Sought: a crystal among 13 crystals that contain cobalt with a formation energy of −0.32 eV/atom, to within 0.07 eV/atom. Calculations use PBEsol in Quantum ESPRESSO, one candidate after another.

The known mean atomic masses of the candidates are listed below.

| candidate | structure | mean atomic mass (u) |
|---|---|---|
| Ca2ZnCoSi4O12 | C2 | 25 |
| BaCoNiAs2 | I-4m2 | 81 |
| CoNi6Pt | P4/mmm | 76 |
| CoRhRu | I4mm | 88 |
| Ti3Al4Co3Cu2 | C222 | 46 |
| Co3Ni2 | C2/m | 59 |
| Ti3Co2Cu | P4/mmm | 54 |
| CoNiMoSi6 | P3m1 | 42 |
| MnAlCoSi | F-43m | 42 |
| KYCo2O6 | P4/mmm | 34 |
| Li2CoCuO4 | I-4m2 | 25 |
| TiCo4W | F-43m | 78 |
| Al2CoRu | P4/mmm | 53 |

Earlier results for crystals that contain cobalt link mean atomic mass and formation energy: where the mean atomic mass is higher, the formation energy is mostly higher. This rule guides the search.

1. Calculated first, CoRhRu gives a formation energy of 0.11 eV/atom.
2. That is too high, so a crystal with a lower mean atomic mass comes next: CoNi6Pt, with 76 u. It gives −0.03 eV/atom.
3. Linear estimate from the last two results: a mean atomic mass of about 51 u. The closest remaining candidate is Al2CoRu, at 53 u, giving −0.60 eV/atom.
4. A straight line through the last two results puts the target at a mean atomic mass of about 64 u. Of those left, Co3Ni2 comes nearest (59 u), and it gives 0.00 eV/atom.
5. A linear estimate puts the target near a mean atomic mass of 56 u, so Ti3Co2Cu, the nearest remaining at 54 u, comes next. The result is −0.28 eV/atom.

It is therefore the crystal that was sought, and no further candidates need checking.